What share of Hf replaced by Zr gives Hf3AlN (Cmcm) a mean nearest-neighbour distance of 2.378 Å, within 0.001 Å? HSE06 calculations in the unnamed plane-wave code provide the answer. The choice is limited to 0, 33.3, 66.7, 83.3 and 100 %, since runs are possible only there.

A first run at 33.3 % yields 2.365 Å. This is too low, and one run does not show which way to go, so a second run follows at 83.3 %. It gives 2.381 Å.

A linear estimate from the last two runs puts the target near 74 %. The closest available setting is 66.7 %, which gives 2.378 Å. The search therefore ends, since the result is within the tolerance.